The aim is to find, among 8 crystals that contain caesium, a crystal whose band gap is 2.477 eV to within 0.100 eV. The band gap was computed with revPBE in Elk, one candidate at a time. The crystal structures used here had been relaxed beforehand with PBEsol.

Before the search, the mean atomic mass of each candidate was already available. It is listed below.

```
candidate           mean atomic mass (u)
CsCaHfNbO6 (F-43m)                 54.04
Cs2Te (P6_3/mmc)                  131.14
Cs2S (P6_3/mmc)                    99.29
CsBr (CsCl type)                  106.41
CsCl (CsCl type)                   84.18
Cs2Se (P6_3/mmc)                  114.93
CsAu (CsCl type)                  164.94
CsI (CsCl type)                   129.91
```

The choice is guided by earlier results for crystals that contain caesium: those with a higher mean atomic mass mostly have a smaller band gap.

1. Starting with CsAu, we obtain a band gap of 0.964 eV.
2. This is below the target, so we turned to Cs2Te, whose mean atomic mass of 131.14 u is lower. Its result is 2.036 eV.
3. From the last two results, a straight line suggests a mean atomic mass of about 117.24 u. The nearest candidate still available is Cs2Se, with 114.93 u, and its result is 2.243 eV.
4. Fitting a straight line to the last two results gives a mean atomic mass of about 96.61 u for the target. The next candidate is Cs2S (99.29 u), the nearest one remaining, which gives 2.415 eV.

With this result, the crystal is identified after four runs.